Among 15 films with (010) faces that contain selenium, I look for one whose ionisation energy is 5.88 eV within 0.06 eV. Each candidate gets its own r2SCAN calculation in VASP 6.6.1.

Earlier calculations provide the band gap for all candidates, as follows.

```
candidate          crystal structure    film  band gap (eV)
Zn2BeSeS2(010)                  Imm2  16.7 Å           3.18
LiInSe2(010)                  Pna2_1   4.2 Å           2.69
BeCd4Te3Se2(010)                  Cm   4.3 Å           2.54
Cd5Se2S3(010)                     Cm   8.4 Å           1.95
Zn5Te4Se(010)                     Cm   8.5 Å           2.31
InCuSeS(010)                      Cc  11.9 Å           0.78
Cu2GeSe3(010)                     Cc  17.9 Å           0.25
Pb5Se2S3(010)                   Immm   9.2 Å           1.18
Cd3Se2S(010)                  Cmc2_1   7.4 Å           1.83
TlAgSe(010)                     Pnma  11.5 Å           1.36
ZnCu2GeSe2S2(010)             Pmn2_1  13.2 Å           0.92
Mg3SnPb2Se6(010)                C2/m  18.5 Å           0.69
RuPSe(010)                    P2_1/c   5.9 Å           0.35
ZnCdSeS(010)                  Pmc2_1  21.1 Å           1.74
Cd2Hg3Te3Se2(010)                 Cm   9.2 Å           1.17
```

Among films with (010) faces that contain selenium, a larger band gap has mostly gone with a higher ionisation energy in earlier results, and this guides my choice. For TlAgSe(010), the first candidate, the ionisation energy comes out as 4.96 eV. The result is below the target. Next is BeCd4Te3Se2(010), with a larger band gap of 2.54 eV, which gives 5.87 eV. The result lies within the tolerance, so this crystal is the one sought.